The task is to determine the strain along [11-20] under uniaxial stress that brings the volume per atom of LaCuO2 (R-3m) to 17.770 Å³ within 0.010 Å³. All runs use PBEsol in VASP. The set of permitted settings is 0, +1, +2 and +3 %. Runs outside this set are not possible.

The first run, at 0 %, gives 17.691 Å³. Stretching a crystal usually gives it more volume. With the value too low, this points to +1 % as the next setting. Result: 17.766 Å³. This is within tolerance of the target, and the search ends.